### Fe3Co4Pt (Cmmm): setting the mean nearest-neighbour distance with the strain along [001] under uniaxial stress

Using MACE-MPA-0 in MACE, we look for the strain along [001] under uniaxial stress that brings the mean nearest-neighbour distance of Fe3Co4Pt (Cmmm) to 2.486 Å, with a tolerance of 0.001 Å. The available settings are limited to -2.4, -1.2, 0, +1.2 and +2.4 %.

We start at 0 % and get 2.475 Å. Our current value is too low, and stretching a crystal usually moves its atoms apart. The search therefore moves to +2.4 %, which gives 2.486 Å. This lies within the tolerance around the target of 2.486 Å, and the search stops after two runs.